### Screening crystals that contain aluminium for a target density

The task is to find, among 8 crystals that contain aluminium, a crystal whose density is 4.97 g/cm³ within 0.03 g/cm³. Each candidate is computed in turn with PBE+D3(BJ) in VASP 6.6.1. We start from the mean atomic mass, which is known for all candidates:

| candidate | mean atomic mass (u) |
|---|---|
| Al2O3 (P6_3/mmc) | 20.39 |
| K2LiAlH6 (Fm-3m) | 11.82 |
| Al2O3 (Pmm2) | 20.39 |
| YAl2 (cubic Laves) | 47.62 |
| TiAl3 (Pmm2) | 32.20 |
| AlSn (WC type) | 72.85 |
| TiAl3 (Cu3Au type) | 32.20 |
| SrAlSi (P-6m2) | 47.56 |

For crystals that contain aluminium, a higher mean atomic mass mostly goes with a higher density, as earlier results show. We use this to choose. Starting with TiAl3 (Pmm2), the calculation gives a density of 3.43 g/cm³. To bring the value up, the next candidate has a higher mean atomic mass: AlSn (72.85 u). It returns 4.98 g/cm³. With this crystal the search ends after two runs.